## A screen of crystals of space group Cmc2_1 by bulk modulus

Among 11 crystals of space group Cmc2_1, we seek one whose bulk modulus is 108 GPa within 6 GPa, calculating candidates one by one with PET-MAD-S 1.6 in UPET 0.3.1. The table below lists the mean nearest-neighbour distance of every candidate, taken from earlier calculations.

| candidate | mean nearest-neighbour distance (Å) |
|---|---|
| In2BN3 | 1.7807 |
| WAs2 | 2.4759 |
| K2SeS2 | 2.6480 |
| BaSrSi2N4 | 1.9702 |
| Ga3As2N | 2.1337 |
| InB2N3 | 1.6833 |
| Li2La2Si2Ge | 2.7258 |
| Si3Ge2C | 2.0701 |
| GeSn3C2 | 2.2707 |
| SiGe3Sn2 | 2.4866 |
| In3As2P | 2.5870 |

For crystals of space group Cmc2_1, earlier results link a larger mean nearest-neighbour distance with a lower bulk modulus in most cases, which indicates where to look next.

Calculation starts with GeSn3C2, whose bulk modulus comes out at 93 GPa.

The next candidate, Ga3As2N, has a smaller mean nearest-neighbour distance of 2.1337 Å, chosen because the last result was too low. Its result is 91 GPa.

With Ga3As2N, the result moved the wrong way, a sign that the mean nearest-neighbour distance does not determine everything. The search proceeds nonetheless. With the result below the target, the search moves to a smaller mean nearest-neighbour distance and takes Si3Ge2C (2.0701 Å), which gives 110 GPa.

This is the crystal that matches 108 GPa, found after three runs.